Target volume per atom of Sc2PBr2Cl (Pmmm): search over biaxial strain in the (010) plane

Runs with PBE in CP2K determine at which biaxial strain in the (010) plane the volume per atom of Sc2PBr2Cl (Pmmm) comes to 25.2 Å³, within 0.1 Å³. The available settings are limited to -2, -1, 0, +1 and +2 %.

First run at 0 %: 24.7 Å³. The value so far is too low. Since stretching a crystal usually gives it more volume, the next run uses +1 %, which gives 25.2 Å³. The result is within the tolerance, and the search stops.